Searching germanium-doped crystals that contain silicon for a wanted substitution energy

Here we search 14 germanium-doped crystals that contain silicon for a substitution energy of 0.59 eV. The tolerance is 0.07 eV. We calculate one candidate after the other with PBE in the unnamed code.

From earlier calculations, each candidate has a known change in volume per atom. The table collects them.

```
candidate	crystal structure	defect	change in volume (%)
TiPt3Si4	Pm	Ge-doped, cell of 32 atoms	0.7
La2FeCoSi2	P-4m2	Ge-doped, cell of 24 atoms	0.4
TiMoSi	Ima2	Ge-doped, cell of 24 atoms	0.7
TiCoNiSi6	P3m1	Ge-doped, cell of 36 atoms	0.6
TiTaNbSi6	P2	Ge-doped, cell of 36 atoms	0.5
Si3Se2O4	C2	Ge-doped, cell of 27 atoms	0.9
Sr3LaSi8	R32	Ge-doped, cell of 24 atoms	0.7
Co3NiSi8	Pmmm	Ge-doped, cell of 24 atoms	1.0
SrSi2	P4_132	Ge-doped, cell of 24 atoms	0.7
ZrPt3Si4	Pm	Ge-doped, cell of 32 atoms	0.8
ZnSiN2	P3m1	Ge-doped, cell of 36 atoms	5.3
LuRu2Si2	I4/mmm	Ge-doped, cell of 25 atoms	0.7
SiSn	R3m	Ge-doped, cell of 30 atoms	0.4
Ni3Pd2Pt3Si4	Pm	Ge-doped, cell of 24 atoms	1.1
```

We can lean on earlier results for germanium-doped crystals that contain silicon. In those, crystals with a larger change in volume per atom mostly had a higher substitution energy. The choice follows this trend.

First candidate: Ge-doped LuRu2Si2. Its substitution energy is 0.70 eV. The result is too high. We move to a smaller change in volume per atom and take Ge-doped TiCoNiSi6 (0.6 %). It gives 0.62 eV. So the search ends here, after two runs. This is the crystal we wanted.